### Selecting a crystal with a target Debye temperature from crystals of space group Pmm2 that contain nitrogen

We searched 14 crystals of space group Pmm2 that contain nitrogen for a crystal whose Debye temperature equals 596 K to within 20 K, calculating one candidate at a time with MACE-MPA-0 in MACE. Values of the mean nearest-neighbour distance from earlier calculations are given for all candidates in the table that follows.

\begin{tabular}{lr}
\hline
candidate & mean nearest-neighbour distance (Å) \\
\hline
ScInN2 & 2.2723 \\
CrMoN2 & 2.0905 \\
Hf2SN & 2.4092 \\
Nb7MoN8 & 2.1975 \\
VMoN2 & 2.1180 \\
CrMo7N8 & 2.1276 \\
NbVCN & 2.1545 \\
NbMoN2 & 2.1954 \\
In4SbAsN2 & 2.3615 \\
Al3Ga3As5N & 2.3755 \\
TaMoN2 & 2.2031 \\
GaIn5N6 & 2.1120 \\
ZrHf2NbN4 & 2.2255 \\
Hf2SeN & 2.4405 \\
\hline
\end{tabular}

For crystals of space group Pmm2 that contain nitrogen, previous results indicated that a larger mean nearest-neighbour distance was mostly accompanied by a lower Debye temperature. This trend was used to choose the next candidate. The initial candidate, Hf2SN, gave a Debye temperature of 374 K. As the last result was too low, the search moved to a smaller mean nearest-neighbour distance and took ScInN2 (2.2723 Å), giving 582 K. With this result, the crystal that was looked for had been found.